For SiSnSe2S2 (single layer), we look for the biaxial strain in its plane that gives a minimum direct gap of 0.942 eV, to within 0.006 eV. Each run is an r2SCAN+D3(BJ) calculation in GPAW. The atomic positions and cell shapes come from an earlier relaxation with r2SCAN. We can carry out runs at 0, +1.5, +3 and +6 % and at no other settings.

We begin at 0 % and obtain 1.066 eV. An extreme setting was used first, and it produced a value above what we want. The search can only go one way from there. The next run, with +1.5 %, gives 1.029 eV.

The last two points, joined by a straight line, reach the target at about +5.0 %. At +6 %, the nearest setting, the result is 0.946 eV. This is within the tolerance, and the search ends here after three runs.